**Tuning the volume per atom of Mg2ZnO3 (P-3m1) by means of the strain along [1-100] under uniaxial stress**

The aim here is to find the strain along [1-100] under uniaxial stress at which Mg2ZnO3 (P-3m1) has a volume per atom of 9.41 Å³, within 0.01 Å³, using LDA calculations in CP2K. Calculations can be carried out only at -0.8, 0, +0.8 and +1.6 %, so any answer is restricted to these settings.

A first calculation at 0 % returns 9.32 Å³.

Because stretching a crystal usually gives it more volume and the current value is too low, the workflow selects +1.6 % as the next setting. It returns 9.41 Å³. With this value inside the tolerance, the workflow finishes.